Pressure and the band gap of Ga2CuAgSe4 (I-4)

We seek the pressure at which Ga2CuAgSe4 (I-4) has a band gap of 1.04 eV, within 0.02 eV. The answer comes from mBJ calculations in VASP 6.6.1. All structures were first relaxed with PBEsol. The calculations here used those structures. We can compute results at 0, 1.5, 3 and 6 GPa, and at no other setting.

At 3 GPa, the first run yields 1.20 eV. The result exceeds the target. We need a second point to find the direction. At 0 GPa we get 1.03 eV. This is close enough to the target of 1.04 eV. The search stops here.